The task is to find the pressure that brings the minimum optical phonon frequency of Al2PN (P3m1) to 140.8 cm⁻¹ within 0.7 cm⁻¹. To this end, calculations were performed with LDA in GPAW. Runs are possible at 0, 5, 10 and 15 GPa and at no other settings.

The initial run was made at 0 GPa and produced 144.8 cm⁻¹.

The first run used the setting at one end of the range, and its value came out too high. That leaves only the settings on one side, so 5 GPa is tried next. It gives 140.8 cm⁻¹.

The result is within the tolerance, so no further runs are required.